## Screening crystals of space group Imm2 for a target mean nearest-neighbour distance

Goal: a mean nearest-neighbour distance of 1.8692 Å, within 0.0300 Å, among 10 crystals of space group Imm2. Candidates are run singly with optB88-vdW in SIESTA.

Known mean atomic mass for all candidates is listed below.

| candidate | mean atomic mass (u) |
|---|---|
| La2GaPd2As | 105.88 |
| Sn2Pb4P2O13 | 63.63 |
| TaCrN2 | 65.24 |
| Sn2Pb4Sb2O13 | 72.27 |
| La2GaCo2As | 90.06 |
| Sn2Pb4Bi2O13 | 80.58 |
| La2GaNi2As | 89.98 |
| ScTaV2Re2 | 116.70 |
| Si3Ge3N8 | 29.59 |
| La2GaPt2As | 135.44 |

For crystals of space group Imm2, earlier results link a higher mean atomic mass to a larger mean nearest-neighbour distance in most cases. This trend guides which candidate comes next.

The first candidate is Sn2Pb4Sb2O13, with a mean nearest-neighbour distance of 2.1291 Å. Sn2Pb4P2O13 follows, chosen for its lower mean atomic mass of 63.63 u. Result: 1.9551 Å. The result is above target. Next is Si3Ge3N8, with a lower mean atomic mass of 29.59 u, giving 1.8855 Å. With this result inside the tolerance, this crystal is the answer. The search ends.